The aim is to find which of 10 silicon vacancies has a defect formation energy of 1.504 eV, within 0.300 eV. The defect formation energy is calculated for one candidate at a time with PBEsol in the unnamed plane-wave code. Earlier calculations provide the outward shift of the neighbours of each candidate, as listed below.

```
candidate,crystal structure,defect,mean outward shift of neighbours (Å)
CeCo2Si2,I4/mmm,"Si vacancy, cell of 24 atoms",0.0
SiGe3,P-4m2,"Si vacancy, cell of 31 atoms",-0.3
Si2Te,–,"Si vacancy (next to 4 Si), sheet, cell of 23 atoms",-0.4
ZrTiSi4,Amm2,"Si vacancy (site 3 of 4), cell of 53 atoms",0.0
SiGeSn,P3m1,"Si vacancy (next to 3 Si and 1 Sn), cell of 23 atoms",-0.5
LuYSi2O7,C2,"Si vacancy, cell of 32 atoms",0.2
Si11Ge3,Cm,"Si vacancy (site 9 of 11), cell of 55 atoms",-0.4
SiC,wurtzite,"Si vacancy, cell of 47 atoms",0.2
W4Si7Ge,Amm2,"Si vacancy (site 4 of 5), cell of 35 atoms",0.0
W3Si5Ge,Fmm2,"Si vacancy (next to 1 Ge, 4 Si and 5 W), cell of 26 atoms",0.0
```

The next candidate was chosen using a trend from earlier results for silicon vacancies: a larger outward shift of the neighbours mostly goes with a higher defect formation energy. Starting with the Si vacancy in Si2Te, the calculated defect formation energy is 1.917 eV. Since the value is too high, the next candidate is the Si vacancy in SiGeSn, with a smaller outward shift of the neighbours of −0.5 Å. Its result is 1.261 eV. The result matches the target of 1.504 eV within the tolerance, so this crystal is the one sought.